# Which biaxial strain in the (001) plane gives TaSiSnC (Pmm2) the wanted mean nearest-neighbour distance

The question was at which biaxial strain in the (001) plane the mean nearest-neighbour distance of TaSiSnC (Pmm2) reached 2.129 Å, within 0.001 Å. We answered it with PBEsol calculations in GPAW. Runs were possible only at -2.4, -1.6, -0.8 and 0 %.

The search began at -1.6 %, which gave 2.126 Å.

Stretching a crystal usually moves its atoms apart. The value so far was too low, so this fixed the side to search. We ran -0.8 % and obtained 2.129 Å. This was within the tolerance. The search stopped.